# Strain along [0001] under uniaxial stress as a handle on the band gap of Bi2TeSe2 (R-3m)

At which strain along [0001] under uniaxial stress does the band gap of Bi2TeSe2 (R-3m) reach 1.487 eV, to within 0.008 eV? We answer this with HSE06+D3 calculations in VASP 6.6.1. We can run the calculations at 0, +1.2, +2.4 and +3.6 %, and at no other settings.

Our first run is at 0 %. It yields 1.365 eV.

Since the first run already used a setting at the edge of the range and gave too low a value, only one direction is left. The run with +1.2 % gives 1.440 eV.

A straight line through the last two runs reaches the target at about +2.0 %. The nearest available setting is +2.4 %, which gives 1.490 eV.

That is close enough to the target of 1.487 eV, and the search stops.